The biaxial strain in its plane at which Ga4Se3S (single layer) attains a given ionisation energy

The biaxial strain in its plane is sought at which Ga4Se3S (single layer) has an ionisation energy of 6.04 eV, within 0.01 eV, using calculations with PBEsol in CP2K 2026.2. Runs could be performed at -1, -0.5, 0, +0.5 and +1 % and at no other settings.

A first calculation at +0.5 % gives 5.95 eV.

With the value too low and only one run so far, a second run at −0.5 % is needed. It yields 6.00 eV.

A linear estimate from the last two runs puts the target near −1.30 %. The closest setting available is −1 %, which gives 6.03 eV.

The result meets the target of 6.04 eV within the tolerance, so the search stops here.